We want to find the biaxial strain in the (001) plane at which MnNi2Pt (Pmm2) has a maximum atomic spin moment of 3.46 μB, give or take 0.02 μB. The runs use LDA in SIESTA. The geometries going into these calculations come from a prior relaxation with PBEsol. You can choose from -2, -1, 0, +1 and +2 %. Other settings cannot be run.

Our first setting is 0 %, which gives 3.33 μB.

Too low so far. A second run at -1 % will show which direction to take, and it gives 3.24 μB.

Drawing a straight line through the last two points puts the target near +1.4 %. We run at +1 %, the closest setting we can use, and get 3.40 μB.

From the last two runs, a linear estimate lands at about +1.8 %. The closest setting we have is +2 %. There the value is 3.47 μB.

The result falls within the tolerance, which completes the search.